For BiSb3Te4Se2 (single layer), the share of Sb replaced by Sc required to bring the film height to 7.166 Å, within 0.010 Å, was established by a series of PBE calculations with VASP. No runs are possible at settings other than 0, 33.3, 66.7 and 100 %.

A value of 7.074 Å resulted from the initial run at 66.7 %. The value was too low. To establish the direction of the change, a further run was carried out at 100 %, which gave 6.925 Å. A linear estimate based on the last two results places the target near 46 %. The closest available setting is 33.3 %, at which 7.142 Å was obtained. Since the previous change was insufficient though correct in direction, the next run was made further on, at 0 %, yielding 7.170 Å. This result agrees with the target within the tolerance, so that no further runs were required.

A complete list of the runs, given in the order of execution, is provided in the table below.

```
share replaced (%),height (Å)
66.7,7.074
100,6.925
33.3,7.142
0,7.170
```